The aim was to find the biaxial strain in the (010) plane at which the volume per atom of VSbBr8 (P2) reached 30.2 Å³, within 0.1 Å³. Calculations with SevenNet-l3i5+D3(BJ) in SevenNet were used. Runs were possible only at -4.5, -3, -1.5 and 0 %.

A first calculation at -3 % returned 29.9 Å³. It is known that stretching a crystal usually gives it more volume. Because the current value was too low, 0 % was chosen next. It gave 30.6 Å³. The last two results, joined by a straight line, pointed to about -1.7 %. The nearest setting was -1.5 %, which gave 30.2 Å³. That met the target of 30.2 Å³ within the tolerance, which closed the search.